The question is which of 11 crystals of space group R-3c has a density of states near the Fermi level of 0.44 states/eV per atom, to within 0.03 states/eV per atom. To answer it, we calculate the density of states near the Fermi level candidate by candidate, using PBEsol in SIESTA 5.4.2.

The table below lists the mean atomic mass of each candidate, which we already know.

| candidate | mean atomic mass (u) |
|---|---|
| LaFeO3 | 49 |
| Fe2O3 | 32 |
| Al | 27 |
| PdF3 | 41 |
| Ag2Br3 | 91 |
| NiH3 | 15 |
| Ag2I3 | 119 |
| VBO3 | 22 |
| TiBiO3 | 61 |
| LaCoO3 | 49 |
| NiBiO3 | 63 |

To choose well, we use what earlier results show for crystals of space group R-3c, namely that a higher mean atomic mass mostly comes with a higher density of states near the Fermi level.

We start with LaFeO3. Its density of states near the Fermi level comes out as 0.50 states/eV per atom.

We are above the target, which points to a lower mean atomic mass. The next candidate is PdF3, with a mean atomic mass of 41 u, and it gives 0.77 states/eV per atom.

This time the rule of thumb did not work: the result for PdF3 moved away from the target. Other things besides the mean atomic mass matter, and the search goes on. To bring the value down, we go to a crystal with a lower mean atomic mass: VBO3, at 22 u. This gives 0.40 states/eV per atom.

The linear estimate from the last two results is a mean atomic mass of about 24 u. Among those left, Al is nearest at 27 u, and its result is 0.42 states/eV per atom.

This is the one we were after, with the target of 0.44 states/eV per atom met, and the search ends after four runs.